**Selecting a crystal from films with (100) faces by its ionisation energy**

We search 14 films with (100) faces for a crystal with an ionisation energy of 6.09 eV, accepting deviations up to 0.08 eV. Each candidate is calculated separately with PBEsol in Quantum ESPRESSO 7.5. The table below gives, for each candidate, the band gap obtained in earlier calculations.

```
candidate          crystal structure                     film  band gap (eV)
Cd3Te2Se(100)                  I-4m2                    6.7 Å           1.33
Zn3Hg3Te2Se4(100)                  –  11 Å, Te at the surface           0.45
Sc2Al2InN5(100)                 C2/m                   17.6 Å           0.48
CdPbS2(100)                   Pmn2_1                    7.7 Å           1.58
BaCdAsF(100)                  P4/nmm                    6.6 Å           0.60
LiCuBr2(100)                  Pmn2_1                    6.0 Å           2.36
Zn5Se4S(100)                   I-4m2                    5.9 Å           1.94
Al3In2As5(100)                 I-4m2                    8.3 Å           0.95
ScNbO4(100)                   Pmn2_1                    6.8 Å           2.44
AlInAs2(100)                  Pmn2_1                    8.3 Å           1.14
LaTeF(100)                    P4/nmm                    6.4 Å           0.86
Be4CdSe5(100)                  I-4m2                    7.4 Å           1.58
Sr2ScVO6(100)                   I4/m                    8.3 Å           1.65
La2Si3N4O3(100)              P-42_1m                   11.7 Å           1.89
```

Among films with (100) faces, a larger band gap has in earlier results mostly gone together with a higher ionisation energy. The search uses this to decide which candidate to try.

As the first candidate we take Zn3Hg3Te2Se4(100). Its ionisation energy comes out at 4.84 eV. To raise the value toward the target, a crystal with a larger band gap is chosen next: CdPbS2(100), at 1.58 eV, which gives 5.28 eV. This is too low, so the next candidate should have a larger band gap. We choose LiCuBr2(100), whose band gap is 2.36 eV, and obtain 5.28 eV. Since the result lies below the target, we turn to a crystal with a larger band gap, namely ScNbO4(100) at 2.44 eV. It gives 6.13 eV. The crystal therefore matches the target within the tolerance and is the one the search was looking for.